The share of Cl replaced by Br at which BeCl2 (Ibam) reaches a chosen band gap

At which share of Cl replaced by Br does the band gap of BeCl2 (Ibam) reach 5.14 eV, within 0.06 eV? To answer this I ran calculations with LDA in GPAW with local orbitals. The structures were not relaxed in these calculations but had been relaxed with r2SCAN+D3(BJ) before. Only the settings 0, 25, 50, 75 and 100 % can be run, and no values in between.

The first run, at 50 %, gave 5.52 eV.

The result is too high, but a single run cannot indicate the direction. A second run at 75 % gave 5.16 eV. The target is therefore reached at 75 %, where the value is 5.16 eV. This required two runs.